Crystals that contain strontium: identification of a crystal with a specified volume per atom

Among 16 crystals that contain strontium, a crystal with a volume per atom of 28.510 Å³, within 0.700 Å³, was sought. The volume per atom was calculated for one candidate at a time with SevenNet-l3i5 in SevenNet. The following table lists the known mean atomic mass of each candidate.

```
candidate           structure  mean atomic mass (u)
BaSrTi2S6              P4/mmm                 51.30
SrCrPbBiSe6             F-43m                102.96
Sr2TiNbO6                I4/m                 41.20
BaSrTa2O6              P4/mmm                 68.28
SrH2                     Pnma                 29.88
Sr2MnFeO6               Fm-3m                 38.20
Sr2NbSbO6              P4/mmm                 48.59
Sr2HfMoN4                C2/m                 63.21
Sr3Si2Sb4                C2/c                 89.56
SrTaO3       cubic perovskite                 63.31
SrMgH4                 Cmc2_1                 19.33
BaSrHfSnO6               P4/n                 61.81
Ba2SrTi3O9             P4/mmm                 43.32
SrNbO3                   Imma                 45.70
BaSrCdP2               Cmc2_1                 79.86
Sr2Si2GeO8               P4bm                 33.23
```

For crystals that contain strontium, earlier results indicate that the volume per atom tends to be larger when the mean atomic mass is higher. This was used to select the next candidate.

The search starts with Sr2NbSbO6, which gives 14.524 Å³. To raise the result, a candidate with a higher mean atomic mass was selected: Sr3Si2Sb4, with 89.56 u. It gives 32.725 Å³. A straight line through the last two results puts the target at a mean atomic mass of about 80.07 u. Of the remaining candidates, BaSrCdP2 (79.86 u) comes nearest and gives 29.134 Å³. This crystal is the one sought, and the search ends after three runs.